Calculations with PET-OMAD-S in UPET 0.3.1 are carried out on 12 crystals that contain platinum, one at a time, to find one with a density of 11.2 g/cm³, within 0.4 g/cm³. The known values of mean atomic mass for the candidates are given below.

```
candidate    structure  mean atomic mass (u)
Cu3AgPt2          Amm2                 114.8
Pd5PtGe3          Amm2                 105.0
Ag3PtSn4          P2/m                 124.2
Lu3InPt3Sn2       Amm2                 162.5
AuPt              R-3m                 196.0
ZnPt2Sn          F-43m                 143.6
Co4Cu3PtO8        R-3m                  46.8
NiPd4Pt3Si8         Pm                  80.9
MgZnAu2Pt8          Cm                 170.4
AgPt3           I4/mmm                 173.3
Pt2Ge           I4/mmm                 154.3
Al8Ni2PtRu          C2                  52.4
```

The selection of candidates is guided by earlier results for crystals that contain platinum, in which a higher mean atomic mass mostly goes with a higher density.

Cu3AgPt2 is taken as the first candidate. The calculated density is 14.1 g/cm³. As the result is too high, a candidate with a lower mean atomic mass is taken next. For NiPd4Pt3Si8 (80.9 u), the calculation gives 9.4 g/cm³. On a linear estimate from the last two results, the target corresponds to a mean atomic mass of about 93.9 u. The candidate nearest to this is Pd5PtGe3, at 105.0 u, and the calculation gives 11.7 g/cm³. No candidate remains to be evaluated within the expected interval. The results obtained and the selection rule place the mean atomic mass of the wanted crystal between 80.9 u and 105.0 u, and no untried candidate lies there. The nearest value found was 11.7 g/cm³, for Pd5PtGe3.